## Control of the mean nearest-neighbour distance of GaIn3N4 (P3m1) by biaxial strain in the (0001) plane

PET-OMat-S calculations with UPET locate the biaxial strain in the (0001) plane giving GaIn3N4 (P3m1) a mean nearest-neighbour distance of 2.111 Å (tolerance 0.001 Å). Calculations are available only at 0, +0.5, +1 and +1.5 %.

We begin at 0 % and obtain 2.098 Å.

The result so far is too low. Given that stretching a crystal usually moves its atoms apart, +1 % is run next and yields 2.107 Å.

The last two results, joined by a straight line, meet the target near +1.44 %. At +1.5 %, the closest available setting, the value is 2.112 Å.

This is within tolerance of the target, and no further runs are needed.